### Searching crystals of space group R-3m that contain boron for a wanted shear modulus

Which of 12 crystals of space group R-3m that contain boron has a shear modulus of 141 GPa, within 3 GPa? We calculate the shear modulus with PET-OMAD-S in UPET 0.3.1, one candidate at a time. From earlier calculations, we already know the formation energy of each candidate. The table below lists these values.

\begin{tabular}{lr}
\hline
candidate & formation energy (eV/atom) \\
\hline
HfV2B6 & -0.82 \\
LuHf2B6 & -0.91 \\
ZrAl2B6 & -0.34 \\
Ta2NbB6 & -0.75 \\
Zr2AlB6 & -0.70 \\
Lu2YB6 & -0.62 \\
LuY2B6 & -0.62 \\
Nb2MoB6 & -0.63 \\
Ge2B13 & 0.33 \\
TiB12C2 & -0.07 \\
TaWB2 & -0.43 \\
Sc2ZrB6 & -0.97 \\
\hline
\end{tabular}

For crystals of space group R-3m that contain boron, earlier results point to an opposite trend: a higher formation energy mostly means a lower shear modulus. That trend guides our choice. The search opens with Lu2YB6, whose calculated shear modulus is 151 GPa. Too high. The next candidate should have a higher formation energy, so we pick TaWB2, with -0.43 eV/atom, and get 145 GPa. Drawing a straight line through the last two results, we expect the target near a formation energy of -0.30 eV/atom. The closest remaining candidate is ZrAl2B6, at -0.34 eV/atom, which gives 140 GPa. That makes this crystal the one we wanted, and the search is done.